PtSe2 (single layer) and its electron affinity: a scan of biaxial strain in its plane

The aim is to find the biaxial strain in its plane at which the electron affinity of PtSe2 (single layer) reaches 4.29 eV, to within 0.01 eV. This is determined from calculations with PBE in GPAW 26.7.0. Results can only be obtained for -2, -1, 0, +1 and +2 %.

The search begins at +1 %, which gives 4.42 eV. The value is above the target. One run alone does not indicate the direction, so a second is made at 0 %, giving 4.38 eV. A linear estimate from the last two runs puts the target at roughly -2.2 %. The closest setting available is -2 %, and it gives 4.29 eV. As this is within the tolerance around the target, the search ends.

Each calculation mentioned above appears in the following table, ordered as it was run.

```
strain (%)  electron affinity (eV)
1                             4.42
0                             4.38
-2                            4.29
```